# Screening of films with (100) faces for a target electron affinity

Among 13 films with (100) faces, the one with an electron affinity of 3.938 eV, within 0.080 eV, is sought. The electron affinity is calculated for one candidate at a time with HSE06@PBE in GPAW. Prior to these calculations, all structures had been relaxed with PBEsol. For each candidate, the band gap has been obtained in earlier calculations. These values are collected in the table below.

```
candidate       crystal structure                    film  band gap (eV)
MgSiO3(100)                  C2/m                  12.3 Å          6.477
TaPO5(100)                      –  10 Å, O at the surface          4.490
LaTaSi2O8(100)              I-4m2                  10.3 Å          4.940
ZnCdHgTe3(100)               Imm2                   9.0 Å          1.823
AlGaO3(100)                  C2/m                  17.5 Å          5.020
K2HgO2(100)                I4/mmm                   5.8 Å          1.911
ZrO2(100)                  Pca2_1                  10.5 Å          5.450
HfSiO4(100)                Pmn2_1                   4.5 Å          4.685
Zr3S2O4(100)                    –   8 Å, S at the surface          2.524
Ga3AsP2(100)                I-4m2                   5.8 Å          0.852
TaNbO5(100)                Pmn2_1                   9.6 Å          4.111
ZnCdO2(100)                Pmn2_1                   6.8 Å          2.413
LiZnPS4(100)                  I-4                  14.3 Å          3.731
```

Earlier results for films with (100) faces show that those with a larger band gap mostly have a smaller electron affinity. This was used to guide the choice of candidates. The search is started with LiZnPS4(100), which gives 3.285 eV. As the value falls short of the target, a candidate with a smaller band gap is chosen, namely ZnCdO2(100) (2.413 eV), which yields 4.829 eV. A straight line through the last two results places the target at a band gap of about 3.174 eV. Of the remaining candidates, Zr3S2O4(100) (2.524 eV) comes closest and gives 4.647 eV. The search for a crystal with 3.938 eV was ended after three runs. The results indicate that such a crystal should have a band gap between 2.524 eV and 3.731 eV, yet the untried candidates all lie outside this range. The closest result is that of LiZnPS4(100), 3.285 eV.